Searching crystals that contain germanium for a given elastic constant C44

Using GFN1-xTB calculations in tblite, one crystal at a time, we look among 16 crystals that contain germanium for an elastic constant C44 of 110.1 GPa, within 4.0 GPa.

The table below lists, for each candidate, the volume per atom obtained in earlier calculations.

```
candidate    structure  volume per atom (Å³)
SiGe       zinc blende                  23.1
Ge7Pb             P3m1                  26.2
TaSi3Ge4         P-4m2                  22.5
Ge7C5               R3                  14.5
Si4GeC5           P3m1                  11.5
Si5Ge7              P3                  23.3
Si4GeSnN8          R3m                   9.5
Si7Ge2Sn7         P3m1                  26.9
SiGe4Sn5           R3m                  28.5
Si7GeSn2           R3m                  24.0
Ge5Sn7            P3m1                  29.6
GeC               P3m1                  12.4
Si3Ge7             R3m                  23.6
GeC           wurtzite                  12.4
Si7GeSnC7         P3m1                  12.6
Si2Ge7Sn           R3m                  24.6
```

For crystals that contain germanium, earlier results indicate that volume per atom and elastic constant C44 mostly run against each other. A larger volume per atom tends to mean a smaller value of elastic constant C44, and we let this steer the search.

The search opens with TaSi3Ge4, whose elastic constant C44 is 7.5 GPa. This is too low, so we turn to a crystal with a smaller volume per atom: Si4GeC5, whose volume per atom is 11.5 Å³. It gives 110.1 GPa. The result meets the condition, so this is the crystal sought, found after two runs.